Finding a crystal with a chosen density of states near the Fermi level among films with (0001) faces that contain lead

Which of these 9 films with (0001) faces that contain lead has a density of states near the Fermi level of 0.53 states/eV per atom, within 0.03 states/eV per atom? The density of states near the Fermi level is calculated for one candidate at a time with PBEsol in VASP. Here is the mean nearest-neighbour distance of each candidate, from earlier calculations.

| candidate | crystal structure | film | mean nearest-neighbour distance (Å) |
|---|---|---|---|
| Ti6AlPb(0001) | – | 10 Å, Al at the surface | 2.75 |
| Sn2Pb3(0001) | – | 15 Å, Sn at the surface | 3.34 |
| Pb(0001) | hcp | 11.7 Å | 3.39 |
| Ti6SnPb(0001) | – | 10 Å, Sn at the surface | 2.78 |
| Ge2Pb3(0001) | – | 15 Å, Ge at the surface | 3.12 |
| Pb3Sb2(0001) | – | 15 Å, Sb at the surface | 3.31 |
| Ti3Pb(0001) | P6_3/mmc | 7.1 Å | 2.85 |
| Ti6InPb(0001) | – | 10 Å, In at the surface | 2.78 |
| WPb2(0001) | P6_222 | 5.0 Å | 2.79 |

We can use a trend seen before in films with (0001) faces that contain lead: a larger mean nearest-neighbour distance mostly comes with a lower density of states near the Fermi level. It points to the next candidate.

For Ti6SnPb(0001), the first candidate, the calculation gives 1.27 states/eV per atom. The last result sits above the target. Next comes Ge2Pb3(0001), with its larger mean nearest-neighbour distance of 3.12 Å, and it gives 0.54 states/eV per atom. Found it after two runs. The search ends.